### Setting the lattice parameter a of Ta2Nb2VN5 (Imm2) by varying the pressure

Using PET-OMAD-S in UPET 0.3.1, we search for the pressure at which the lattice parameter a of Ta2Nb2VN5 (Imm2) equals 3.047 Å, give or take 0.001 Å. Since calculations could be done at 0, 2, 4 and 6 GPa only, the question must be answered among these values.

A first calculation at 0 GPa yields 3.069 Å. Because pressure usually shortens the lattice parameters and the current value is too high, the search moves to 2 GPa. The result there is 3.061 Å. Drawing a straight line through the last two results, we expect the target near 5.5 GPa. We therefore run at 6 GPa, the closest available setting, and obtain 3.047 Å. The result is therefore acceptable and no further runs are needed.